**Search over share of Zr replaced by Sc for a target density in ZrN (rock salt)**

Calculations with PET-OMAD-S in UPET were run to find the share of Zr replaced by Sc that brought the density of ZrN (rock salt) to 6.61 g/cm³ within 0.20 g/cm³. Runs were restricted to 0, 25, 50, 75 and 100 %.

At 0 %, the initial run yielded 7.42 g/cm³. The search started from an end setting, where the value was found to be too high. This left settings on one side only. 25 % followed and yielded 6.71 g/cm³. The tolerance was met, and the search ended here.